**Finding the share of Al replaced by Pb at which Al2GaAsP2 (I-4m2) reaches a target lattice parameter a**

Question: at which share of Al replaced by Pb does the lattice parameter a of Al2GaAsP2 (I-4m2) reach 3.995 Å, within 0.004 Å? Calculations with r2SCAN in the unnamed plane-wave code answer it. Runs are possible only at 0, 5.56, 10 and 25 %.

The first try uses 5.56 % and yields 3.933 Å.

The result falls short of the target. With one run the direction is unknown, so the next run uses 25 %, which gives 3.994 Å.

The result is close enough to the target of 3.995 Å. The search stops here.